Among 11 crystals of space group Cm, the search looks for one with a band gap of 1.293 eV, within 0.090 eV. Each candidate is calculated separately with optB88-vdW in SIESTA.

The known mean atomic mass of the candidates is as follows.

| candidate | mean atomic mass (u) |
|---|---|
| Cd6Se5S | 91.78 |
| B6AsP5 | 24.55 |
| Y3AlN4 | 43.72 |
| Si3Ge4SnPbC | 71.27 |
| Ga3AlN4 | 36.52 |
| Cd3Te2S | 104.08 |
| MgZnO2 | 30.42 |
| Hg6Se5S | 135.87 |
| ZrHf2SnO8 | 57.91 |
| Zn6Se5S | 68.27 |
| TaVCdO6 | 48.92 |

Earlier results for crystals of space group Cm show that those with a higher mean atomic mass mostly have a smaller band gap. The search uses this to choose the next candidate.

The search starts with TaVCdO6, which gives 2.035 eV. To lower the result, the search moves to a higher mean atomic mass, choosing Si3Ge4SnPbC (71.27 u). Its result is 0.000 eV. A straight line through the last two results puts the target at a mean atomic mass of about 57.07 u. Of the remaining candidates, ZrHf2SnO8 comes nearest, at 57.91 u, and gives 3.318 eV. Drawing a straight line through the last two results places the target near a mean atomic mass of 66.06 u. Next is Zn6Se5S (68.27 u), which gives 1.238 eV. The result is close enough to the target, and the search stops at this crystal.